Which of 11 crystals that contain gallium has a minimum direct gap of 3.179 eV, within 0.070 eV? To answer this, I calculated the minimum direct gap of one candidate after another with revPBE in Quantum ESPRESSO.

The table below gives the mean nearest-neighbour distance of every candidate, taken from earlier calculations.

| candidate | mean nearest-neighbour distance (Å) |
|---|---|
| LaGaO3 (R-3c) | 2.0992 |
| Al2GaN3 (P3m1) | 1.9192 |
| GaP (zinc blende) | 2.4002 |
| ScGa2InO6 (Cm) | 1.9616 |
| ScAl2GaN4 (P-42m) | 1.9595 |
| LaYGa2O6 (P4/mmm) | 2.1079 |
| GaAlP2 (P3m1) | 2.3921 |
| GaN (wurtzite) | 1.9763 |
| GaP (wurtzite) | 2.3952 |
| GaN (rock salt) | 2.1448 |
| LuGa2InO6 (Cm) | 1.9696 |

Among crystals that contain gallium, a larger mean nearest-neighbour distance has mostly gone with a smaller minimum direct gap in earlier results, and I chose candidates accordingly.

Starting with LaGaO3, I obtain 3.379 eV. To bring the result down, I turned to GaN (rock salt), which has a larger mean nearest-neighbour distance of 2.1448 Å. Its result is 2.293 eV. From a linear estimate based on the last two results, the target corresponds to a mean nearest-neighbour distance near 2.1076 Å. The closest remaining candidate is LaYGa2O6, with 2.1079 Å. Its result is 3.162 eV. That is within the tolerance of the target, and I stopped the search at this crystal.